## Screening crystals of three elements by minimum direct gap

Problem: which of 13 crystals of three elements has a minimum direct gap of 2.2 eV, within 0.2 eV? The minimum direct gap is calculated with r2SCAN in GPAW, one candidate at a time. Given data: the mean nearest-neighbour distance of every candidate, taken from earlier calculations.

```
candidate          mean nearest-neighbour distance (Å)
Zr3HfO8 (P-4m2)                                  2.064
NaLuS2 (R-3m)                                    2.740
MgCuP (P4/nmm)                                   2.492
AlGa7P8 (P3m1)                                   2.370
CsTlCl3 (Fm-3m)                                  2.909
Cd2SeS (P-6m2)                                   2.782
Mg4Te3Se (P-43m)                                 2.682
MgZnS2 (P4/mmm)                                  2.567
HfSi2O6 (C2)                                     1.660
HgPbSe2 (P3m1)                                   2.747
Na3InF6 (Fm-3m)                                  2.250
CsLi2Sb (Heusler)                                3.331
NbCu3S4 (P-43m)                                  2.327
```

Guide for the choice: in earlier results for crystals of three elements, the minimum direct gap is mostly smaller where the mean nearest-neighbour distance is larger.

The search begins with HfSi2O6, which gives 6.0 eV. To bring the value down, MgCuP is taken next, since its mean nearest-neighbour distance is larger (2.492 Å). The result is 0.9 eV. Next comes Na3InF6, whose mean nearest-neighbour distance of 2.250 Å is nearest to 2.280 Å, where a straight line through the last two results reaches the target. It gives 5.7 eV. A straight line through the last two results puts the target at a mean nearest-neighbour distance of about 2.426 Å. Of the crystals left, AlGa7P8 comes nearest (2.370 Å) and gives 1.8 eV. From the last two results, a linear estimate points to a mean nearest-neighbour distance of about 2.358 Å. Of the remaining crystals, NbCu3S4, at 2.327 Å, is nearest. It gives 2.3 eV. That matches the target of 2.2 eV, and the search stops after five runs.